Here I look among 13 crystals of space group P-3m1 for one with a band gap of 3.32 eV within 0.20 eV, calculating each candidate in turn with GLLB-SC in GPAW 26.7.0. I took the crystal structures from earlier relaxations with r2SCAN.

For every candidate the mean atomic mass is known beforehand:

| candidate | mean atomic mass (u) |
|---|---|
| Mg3Sb2 | 63.3 |
| Ba3MgNb2O9 | 51.1 |
| BaMg2As2 | 67.2 |
| SrCa2As2 | 63.5 |
| SrCa2P2 | 45.9 |
| SrCa2Sb2 | 82.3 |
| SrCa2N2 | 39.2 |
| BaMg2N2 | 42.8 |
| SrCd2As2 | 92.5 |
| Pb3Te2Se | 159.3 |
| ScInCu2O4 | 43.9 |
| CaCd2As2 | 82.9 |
| Mg2ZnO3 | 27.0 |

I choose using a trend from earlier results for crystals of space group P-3m1: where the mean atomic mass is higher, the band gap is mostly smaller. I start with SrCa2N2, whose band gap comes out as 3.63 eV. To bring the value down I need a higher mean atomic mass, so I calculate SrCa2P2 (45.9 u) and find 3.43 eV. With this I have found the crystal for the target of 3.32 eV after two runs.